The thickness of a film with (11-20) faces at which the band gap of MgZnSe2 (P3m1) reaches 3.36 eV, within 0.03 eV, was determined from HSE06@PBE calculations performed with GPAW 26.7.0. All calculations were performed on geometries previously relaxed with PBEsol. Runs can be performed only at the settings 4.1, 6.1, 8.2 and 10.2 Å, and no intermediate values are accessible.

The search was started at 6.1 Å, where 3.46 eV was found. As the result exceeded the target and one run does not indicate the direction, a second calculation was performed at 10.2 Å, yielding 3.27 eV. The target lies between the results at 6.1 Å and 10.2 Å, so 8.2 Å was chosen next. It gave 3.38 eV. This result agrees with the target within the tolerance, so that no further runs were required.